### A search among crystals that contain antimony for a prescribed band gap

The question addressed here is which of 16 crystals that contain antimony has a band gap of 0.973 eV, within 0.060 eV. The band gap is calculated with B3LYP in VASP, one candidate at a time. The crystal structures used here had previously been relaxed with PBEsol.

The table below lists the candidates together with their mean atomic masses, which are already known.

\begin{tabular}{lrr}
\hline
candidate & structure & mean atomic mass (u) \\
\hline
Al2SbP & P-4m2 & 51.7 \\
GaSb & zinc blende & 95.7 \\
TiCoSb & half-Heusler & 76.2 \\
AlGaInSb3 & Imm2 & 96.1 \\
AlSbAsP & Pmn2\_1 & 63.7 \\
Sc2Al2GaSb5 & Cm & 82.2 \\
GaAlSb2 & P-4m2 & 85.1 \\
Sb2O5 & P2\_1/c & 46.2 \\
NaIn3Sb2Te2 & P-4m2 & 108.3 \\
Na3Sb & P6\_3/mmc & 47.7 \\
Al2InSb3 & I-4m2 & 89.0 \\
Al2In2SbAsP2 & Pm & 67.8 \\
YNiSb & half-Heusler & 89.8 \\
In3AuSb2Te2 & P-4m2 & 130.0 \\
NaAg2SbTe4 & I-42m & 108.9 \\
Al3Ga2InSb6 & Cm & 88.8 \\
\hline
\end{tabular}

Among crystals that contain antimony, a higher mean atomic mass has mostly gone with a smaller band gap in earlier results, and the search makes use of this.

1. The first candidate is Sb2O5, whose band gap comes out as 2.093 eV.
2. With the value too high, GaSb is chosen next for its higher mean atomic mass of 95.7 u. Its result is 1.014 eV.

The result matches the target of 0.973 eV, so this is the crystal that was looked for.